## Locating a crystal with a set density among crystals of space group Ia-3 that contain oxygen

Among 8 crystals of space group Ia-3 that contain oxygen, a density of 4.8 g/cm³, within 0.1 g/cm³, is sought. Each candidate is calculated in turn with PBE in VASP. Known mean atomic mass of the candidates:

| candidate | mean atomic mass (u) |
|---|---|
| In2O3 | 55.5 |
| Y2O3 | 45.2 |
| Ga2O3 | 37.5 |
| Al2O3 | 20.4 |
| Sc2O3 | 27.6 |
| V2O3 | 30.0 |
| Lu2O3 | 79.6 |
| La2O3 | 65.2 |

The choice is guided by earlier results for crystals of space group Ia-3 that contain oxygen: a higher mean atomic mass usually comes with a higher density. For Ga2O3, the first candidate, the density is 6.0 g/cm³. Too high. Next is a crystal with a lower mean atomic mass: Al2O3, at 20.4 u. It gives 3.7 g/cm³. Following a linear estimate, the target should lie at a mean atomic mass of about 28.6 u. No remaining crystal is closer to this than Sc2O3, at 27.6 u. Its result is 3.8 g/cm³. The value lies below the target, so V2O3 is chosen for its higher mean atomic mass, 30.0 u. It yields 4.8 g/cm³. That is close enough to the target, and this crystal is the one looked for.